Using revPBE in the unnamed code, we look for the volume per atom that brings the pressure of Zn (bcc) to 11 GPa, allowing a tolerance of 1 GPa. It should be kept in mind that the calculations were restricted to 13.986, 14.622, 15.258, 15.451, 17.164 and 17.799 Å³.

We begin at 14.622 Å³, where the calculation yields 6 GPa. The current value is too low, and the physics offers a clear guide here: a smaller volume means a higher pressure. Following this, the search turns to 13.986 Å³, where the value is 11 GPa. This meets the target of 11 GPa within the tolerance, which concludes the search after two runs.